# A crystal with a chosen density, picked from crystals of two elements

Target: a density of 8.1 g/cm³, within 0.4 g/cm³. Candidates: 14 crystals of two elements. Each is calculated in turn with AM05 in VASP.

The mean atomic mass of each candidate is already known:

| candidate | structure | mean atomic mass (u) |
|---|---|---|
| PbSe | rock salt | 143.1 |
| CoGe | P2_13 | 65.8 |
| FeSi3 | Fm-3m | 35.0 |
| YP | rock salt | 59.9 |
| FePt | P4/mmm | 125.5 |
| MnN | wurtzite | 34.5 |
| TlCl | rock salt | 119.9 |
| NbMo | CsCl type | 94.4 |
| GaBi | zinc blende | 139.4 |
| FeSi | P2_13 | 42.0 |
| GeSe | R3m | 75.8 |
| Al3Ni | Cmmm | 34.9 |
| Ga3Cu2 | P-3m1 | 67.3 |
| PtBi | NiAs type | 202.0 |

In earlier data on crystals of two elements, candidates whose mean atomic mass is higher mostly also have a density that is higher. The next pick relies on this.

The first candidate is YP. Its density is 4.5 g/cm³. Too low, so the search moves to a higher mean atomic mass. TlCl has 119.9 u and gives 6.0 g/cm³. This is too low. The next candidate is PbSe, whose mean atomic mass is higher, at 143.1 u. It gives 8.3 g/cm³. That matches 8.1 g/cm³. Search done after three runs.